Effective hole mass of SiO2 (P4_32_12) tuned by strain along [100] under uniaxial stress

Goal: an effective hole mass of 1.789 mₑ (within 0.007 mₑ) for SiO2 (P4_32_12), to be reached by adjusting the strain along [100] under uniaxial stress. All runs used LDA in CP2K. Geometry: relaxed with PBEsol prior to the calculations recorded here. The runs were limited to -1.5, -0.75, 0, +0.75 and +1.5 %. No other settings were possible.

The series began at -0.75 %, with a result of 1.768 mₑ. Since the value was too low and one run gave no direction, the next run was placed at 0 %. Result: 1.747 mₑ. From a straight line through the last two points, the target lay at about -1.50 %. At -1.5 %, the nearest available setting, the result was 1.802 mₑ. The search stopped without success. Runs at the neighbouring settings -1.5 % and -0.75 % fell on either side of the target, 1.789 mₑ, both outside the tolerance. -1.5 % was the closer, with 1.802 mₑ. By linear interpolation the target corresponded to about -1.21 %.